Among 12 crystals that contain aluminium, which one has a bulk modulus equal to 66.73 GPa, to within 6.00 GPa? We answer this by calculating the bulk modulus of candidates in turn, using PET-OMat-S in UPET 0.3.1.

The following table lists the formation energy of the candidates, as found in earlier calculations.

| candidate | formation energy (eV/atom) |
|---|---|
| ScAl3N4 (Pm-3m) | -1.295 |
| AlPt4 (I4/m) | -0.471 |
| GaAlAs2 (P-4m2) | -0.405 |
| SrEuAl8 (Cmmm) | -0.266 |
| Al2GaIn (Pm) | 0.116 |
| AlInS3 (R3c) | -0.744 |
| MgAlMo4 (C2/m) | 0.070 |
| Al4Ga2Sb3P3 (Pm) | -0.270 |
| Al3GaB2Sb6 (P31m) | 0.143 |
| Al3P2N (P3m1) | -0.607 |
| Al3GaSbAs2P (Cm) | -0.363 |
| Al2NiCu5 (Pn-3m) | -0.221 |

We are guided by earlier results for crystals that contain aluminium: within this group, a higher formation energy mostly goes with a lower bulk modulus.

1. The first candidate is ScAl3N4, whose bulk modulus comes out at 220.57 GPa.
2. The result is above the target. The next candidate should have a higher formation energy, and Al4Ga2Sb3P3, at -0.270 eV/atom, gives 58.20 GPa.
3. Drawing a straight line through the two most recent results, we expect the target near a formation energy of -0.324 eV/atom. The closest remaining candidate is Al3GaSbAs2P, at -0.363 eV/atom, which yields 62.43 GPa.

So this is the crystal we were seeking, and no further candidates need be examined.